Among 10 crystals that contain tantalum, we looked for a density of 14.50 g/cm³ to within 0.30 g/cm³, calculating one candidate at a time with PBEsol in VASP 6.6.1. The table below gives the known mean atomic mass of each candidate.

```
candidate           mean atomic mass (u)
HfTaN2 (C2/m)                         97
Ta4WC5 (C2/m)                         97
Cs2TaNbO6 (Pmm2)                      64
Ta2Co5Ir (Amm2)                      106
KBa2Ta3O9 (P-3m1)                     67
Ca2TaBiO6 (I4/m)                      57
Ta2Nb3C5 (R-3m)                       70
Ti3Ta2CuRu4 (P4mm)                    97
TiTa2N3 (Amm2)                        75
TaTe4 (P4/mcc)                       138
```

We used a trend from earlier results for crystals that contain tantalum: those with a higher mean atomic mass mostly have a higher density.

A first calculation for KBa2Ta3O9 gave 8.36 g/cm³. The value was below the target. We moved to a higher mean atomic mass and took Ta2Co5Ir (106 u), which gave 14.49 g/cm³. So this was the crystal in question, found after two runs.